## Identification of a crystal of prescribed minimum direct gap among films with (10-10) faces that contain oxygen

To find which of 11 films with (10-10) faces that contain oxygen has a minimum direct gap of 1.640 eV within 0.100 eV, calculations with PBE in VASP 6.6.1 were carried out candidate by candidate. The candidates are listed below together with their mean nearest-neighbour distance, as determined in earlier calculations.

| candidate | crystal structure | film | mean nearest-neighbour distance (Å) |
|---|---|---|---|
| Zn3CdO4(10-10) | – | 11 Å, Cd at the surface | 2.003 |
| SiO2(10-10) | R32 | 9.3 Å | 1.621 |
| MgZn5O6(10-10) | P31m | 4.9 Å | 1.916 |
| MgO(10-10) | wurtzite | 8.6 Å | 1.930 |
| Zn3S2O(10-10) | – | 10 Å, O at the surface | 2.142 |
| AlInO3(10-10) | P6_3/mmc | 8.5 Å | 1.922 |
| MgCd2O3(10-10) | P-3m1 | 5.6 Å | 2.077 |
| HfSiO4(10-10) | P6_3mc | 5.1 Å | 1.700 |
| MgZnO2(10-10) | R-3m | 4.4 Å | 1.910 |
| Mg5ZnO6(10-10) | P31m | 5.0 Å | 1.933 |
| ScInO3(10-10) | P6_3/mmc | 12.0 Å | 2.084 |

In the search, use was made of the tendency, seen in earlier results for films with (10-10) faces that contain oxygen, of a larger mean nearest-neighbour distance to go mostly with a smaller minimum direct gap. A value of 2.947 eV was obtained for the first candidate, MgO(10-10). Too high a result led to the choice of a crystal with a larger mean nearest-neighbour distance, namely ScInO3(10-10) (2.084 Å), which yielded 1.650 eV. The result matches the target of 1.640 eV, and the search among the crystals was ended.